Finding the biaxial strain in the (0001) plane that gives IrRu (P-3m1) a chosen Fermi velocity

This example asks at which biaxial strain in the (0001) plane the Fermi velocity of IrRu (P-3m1) equals 5.27 ×10⁵ m/s, to within 0.01 ×10⁵ m/s. We answer it by calculations in Quantum ESPRESSO with rev-vdW-DF2. The crystal structures were relaxed beforehand with r2SCAN, a different method from the one used for these values. Calculations are available only at the following settings: -3, -2, -1 and 0 %.

A first run at 0 % yields 5.15 ×10⁵ m/s.
Since the first run already sat at one end of the range of settings and its value was too low, the remaining candidates all lie on one side of it. Of these, -1 % comes next, and it gives 5.21 ×10⁵ m/s.
From a straight line through the two most recent results, the target lies at about -2.0 %. So the next run is at -2 %, the nearest available setting. It gives 5.27 ×10⁵ m/s.
The search therefore ends after three runs, since the result is within the tolerance.